# Finding the strain along [111] under uniaxial stress that gives CdTe (zinc blende) a target minimum direct gap

Here we search for the strain along [111] under uniaxial stress that brings the minimum direct gap of CdTe (zinc blende) to 0.715 eV within 0.004 eV, using PBE in ABINIT 10.8.3. Before these calculations, the structures had been relaxed with PBEsol, which is not the method used for the values here. We can only run the calculation at the following settings: -3, -2, -1 and 0 %.

At 0 %, the starting point, the result is 0.748 eV.

The first run used a setting at one end of the range, and its value came out too high. That leaves only settings on one side, so the next run uses −2 %, which gives 0.687 eV.

The linear estimate from the two latest results is about −1.1 %. The closest setting to that is −1 %, which gives 0.716 eV.

That is within the tolerance, and the search ends here.

The following table summarises the runs discussed so far, from first to last.

```
strain (%)  minimum direct gap (eV)
0                             0.748
−2                            0.687
−1                            0.716
```